At which strain along [001] under uniaxial stress does the uniaxial stress of CuBiTeO (P4/nmm) reach 0.96 GPa, within 0.20 GPa? This is answered by calculations with PBE in VASP 6.6.1. The admissible settings are -3, -1.5, +1.5 and +3 %, and no values between them are computed.

The search starts at -1.5 %. The result there is -0.82 GPa.
Result so far: too low. Physical basis for the next step: more stretching needs more tensile stress. Next setting: +3 %, giving 1.85 GPa.
The last two results, joined by a straight line, meet the target at about +1.5 %. At +1.5 %, the available setting closest to this, the result is 0.95 GPa.
This agrees with the target of 0.96 GPa to within the tolerance, which ends the search after three runs.